The aim is to find, among 12 crystals of space group R3, a crystal with a volume per atom of 25.8 Å³ within 0.6 Å³. Candidates are calculated one after another with PET-MAD-S 1.6 in UPET 0.3.1.

Each candidate is listed here with its mean atomic mass, which needs no new calculation.

\begin{tabular}{lr}
\hline
candidate & mean atomic mass (u) \\
\hline
Pt4Bi7Sb & 197.08 \\
Ru4SiPb3 & 131.75 \\
Fe3RuC4 & 39.58 \\
Li3SI & 35.96 \\
ZrCdAu6Se6 & 132.81 \\
ScTiBi2O6 & 60.68 \\
Sc3AlO6 & 25.78 \\
Li2ZrWO6 & 38.49 \\
Co3PdSi3Ge & 55.01 \\
FeCu3Si4 & 44.85 \\
SrAl3Ge3Pb2H3 & 66.99 \\
Zn2GeSnO6 & 41.81 \\
\hline
\end{tabular}

Within crystals of space group R3, those with a higher mean atomic mass have mostly shown a larger volume per atom in earlier results, and this guides the search.

1. For Li3SI, the first candidate, the calculated volume per atom is 21.2 Å³.
2. The result lies below the target. The next candidate therefore has a higher mean atomic mass: SrAl3Ge3Pb2H3, at 66.99 u, which gives 19.9 Å³.
3. The result for SrAl3Ge3Pb2H3 moved away from the target, against the rule of thumb, so the mean atomic mass does not account for everything. The search goes on. Since the value is too low, we turn to Ru4SiPb3, with a higher mean atomic mass of 131.75 u. The result is 17.8 Å³.
4. The rule of thumb did not hold for Ru4SiPb3, whose result lies further from the target. The mean atomic mass alone does not decide the outcome, and the search continues. To bring the value up, the search moves to a higher mean atomic mass. With 197.08 u, Pt4Bi7Sb is chosen, and it gives 25.5 Å³.

The result is close enough to 25.8 Å³, so this crystal is the one the search was looking for.